Which of these 10 crystals of space group Imm2 has a Young's modulus of 185.42 GPa, within 10.00 GPa? The Young's modulus is calculated with PET-OMat-S in UPET, one candidate at a time. Earlier calculations give the volume per atom of each candidate, listed below.

| candidate | volume per atom (Å³) |
|---|---|
| ZnCd2Hg2S5 | 25.177 |
| NbSi2Ge2C | 17.935 |
| Si2Ge3SnN8 | 10.161 |
| TiNb3N4 | 10.808 |
| Ge9Sn | 25.139 |
| Ti3MoCN | 12.874 |
| HfTi4C2N3 | 10.339 |
| Ga3AsP2 | 21.782 |
| Al5As2P3 | 21.882 |
| Si5GeC4 | 12.081 |

Since earlier results for crystals of space group Imm2 show a larger volume per atom mostly going with a lower Young's modulus, the search follows that pattern when choosing candidates.

The first candidate is TiNb3N4, with a Young's modulus of 494.60 GPa. The result is above the target, so the next candidate should have a larger volume per atom. Ga3AsP2, with 21.782 Å³, comes out at 111.94 GPa. A straight line through the last two results puts the target at a volume per atom of about 19.675 Å³. Of the crystals left, NbSi2Ge2C comes nearest (17.935 Å³) and gives 96.56 GPa. NbSi2Ge2C didn't behave as the rule of thumb suggests, and the result drifted from the target. Other factors besides the volume per atom matter here, and we keep going. Since that is too low, we pick Ti3MoCN, whose volume per atom is smaller at 12.874 Å³. Its result is 183.45 GPa. This crystal is the one we were after, and the search ends.